This section searches 9 crystals with the zinc-blende structure for a crystal with a band gap of 1.84 eV, to within 0.10 eV. Each candidate in turn is calculated in VASP with r2SCAN+D3(BJ). The structures used here are those obtained from a preceding relaxation with PBEsol.

Each candidate's mean atomic mass is known beforehand and appears in the table below.

<table>
<tr><th>candidate</th><th>mean atomic mass (u)</th></tr>
<tr><td>AlP</td><td>29.0</td></tr>
<tr><td>InN</td><td>64.4</td></tr>
<tr><td>BP</td><td>20.9</td></tr>
<tr><td>HgSe</td><td>139.8</td></tr>
<tr><td>HgS</td><td>116.3</td></tr>
<tr><td>ZnTe</td><td>96.5</td></tr>
<tr><td>HgTe</td><td>164.1</td></tr>
<tr><td>ZnS</td><td>48.7</td></tr>
<tr><td>MgTe</td><td>76.0</td></tr>
</table>

Within crystals with the zinc-blende structure, earlier results show the band gap mostly falling as the mean atomic mass rises, so that a higher mean atomic mass points to a smaller band gap. This guides the selection.

For HgS, the first candidate, the calculation gives 0.00 eV.

The result lies below the target. The next candidate therefore has a lower mean atomic mass, namely ZnS at 48.7 u, and gives 2.79 eV.

The linear estimate from the last two results is a mean atomic mass of about 71.7 u. Closest to this among those left is MgTe at 76.0 u, giving 3.16 eV.

Contrary to the rule of thumb, MgTe lies further from the target than the previous candidate. The mean atomic mass alone does not decide the outcome, and the search goes on. With the last value too high, ZnTe is taken next, as its mean atomic mass (96.5 u) is higher. The calculation yields 1.90 eV.

The crystal sought is therefore this one, found within the tolerance of the target after four runs.